### Finding the isotropic strain that gives LiCl (rock salt) a target volume per atom

We run the unnamed code with PBE at several values of the isotropic strain until the volume per atom of LiCl (rock salt) lies within 0.10 Å³ of 16.59 Å³. Runs are possible only at -3, -2.5, -2, -1.5, -1, -0.5, 0, +0.5, +1, +1.5, +2, +2.5 and +3 %, and the search therefore stays within this set.

Starting at 0 %, we find 17.08 Å³.
The current value is too high. Since a stretched lattice has more volume per atom, the search moves to -1.5 %, which gives 16.32 Å³.
A straight line through the last two runs reaches the target at about -0.97 %. The nearest available setting is -1 %, and it gives 16.57 Å³.
With this result inside the tolerance around the target of 16.59 Å³, the search concludes after three runs.